We look for a crystal among 14 crystals of three elements whose band gap is 5.48 eV, within 0.20 eV. The band gap is calculated with LDA, using GPAW 26.7.0, for one candidate after the other. The crystal structures were relaxed beforehand with PBEsol, a different method from the one used for these calculations. Here are the candidates with their mean atomic mass, which is known in advance.

```
candidate     structure  mean atomic mass (u)
KClO4          P4_2/nmc                  23.1
Pt2SiGe          Pmn2_1                 122.7
RbTlO2             R-3m                  80.5
Ga2SbN               Pm                  68.8
TiVSi      half-Heusler                  42.3
ZrHfIn2          P2_1/m                 124.8
Tl3AsS3             R3m                 112.0
Pd2SiGe          Pmn2_1                  78.4
ScTaO4             P2/c                  48.3
Ni4Si3Ge           Amm2                  49.0
HfSi2N4              Pm                  41.5
Ga3As2P            Pmm2                  65.0
Al5GaP6            P3m1                  32.5
TaInO4             P2/c                  60.0
```

The choice of candidate is guided by earlier results for crystals of three elements, in which a higher mean atomic mass mostly came with a smaller band gap. A first calculation for HfSi2N4 gives 2.38 eV. That is too low. Moving to a lower mean atomic mass, we take KClO4, whose mean atomic mass is 23.1 u. Its result is 5.40 eV. That is close enough to 5.48 eV, and the search among the crystals is complete.